### Picking, from films that contain carbon, a crystal with a chosen ionisation energy

Among 12 films that contain carbon, we search for one with an ionisation energy of 9.20 eV within 0.06 eV, calculating each candidate separately with PBEsol in GPAW.

Here are the candidates together with their band gap, taken from earlier calculations.

```
candidate           crystal structure                    film  band gap (eV)
CsCNO(100)                       Pnma                   7.8 Å            4.4
RbPC2N2(100)                        –   9 Å, P at the surface            2.8
SnC(10-10)                   wurtzite         9.2 Å, H-capped            1.9
Ge5C3(010)                         Cm                   5.0 Å            0.6
LiC(010)                         Immm                   4.8 Å            3.4
GeSiC2(100)                     P-4m2         4.7 Å, H-capped            2.6
VGaC2(11-20)                      R3m                   6.6 Å            0.5
Si7C(11-20)                      P3m1                   3.6 Å            0.7
CsRb3CuIrC4(11-20)               P3m1                   5.5 Å            0.5
CO2(0001)                      P3_221                   7.7 Å            5.3
K4C4S3N4O(010)                      –  13 Å, O at the surface            4.3
Si2Ge3C(010)                       Cm                   7.2 Å            0.2
```

Earlier results for films that contain carbon show that those with a larger band gap mostly have a higher ionisation energy. This guides the choice of the next candidate.

1. For CsCNO(100), the first candidate, the result is 5.71 eV.
2. As the value falls short of the target, the next candidate should have a larger band gap. This is CO2(0001), at 5.3 eV, which gives 9.20 eV.

The search ends with CO2(0001) at 9.20 eV, after two runs.